The question addressed is which of 12 crystals of three elements has a mean nearest-neighbour distance of 2.6928 Å, within 0.0300 Å. The mean nearest-neighbour distance is calculated one candidate at a time with r2SCAN+rVV10 in the unnamed plane-wave code. Each candidate is listed below with its mean atomic mass, which was known beforehand.

```
candidate          mean atomic mass (u)
Zr4C3O (Cmmm)                        52
CrIn2F4 (I4/mmm)                     51
MgMnTe2 (P-4m2)                      84
HgPbS2 (P-6m2)                      118
WMoTe4 (Cmm2)                       132
LiCd2P2 (I4/mmm)                     59
Si2GeC (Pmm2)                        35
HfPb3O8 (Immm)                       77
AlNiCu2 (Heusler)                    53
In2FeF4 (I4/mmm)                     52
Pb5Te3Se2 (R-3m)                    158
W3MoO8 (P-6m2)                       65
```

Earlier results for crystals of three elements show that those with a higher mean atomic mass mostly have a larger mean nearest-neighbour distance. This trend is used to guide the choice of candidates. A first calculation was made for Pb5Te3Se2, giving 3.1595 Å. That is too high, so the next candidate should have a lower mean atomic mass: HgPbS2, with a mean atomic mass of 118 u. It gives 2.5723 Å. According to a straight line through the last two results, a mean atomic mass of about 126 u is needed. The nearest remaining candidate, WMoTe4 (132 u), gave 2.7194 Å. This is the crystal that was looked for, and no further candidates are examined. In total, three runs were required.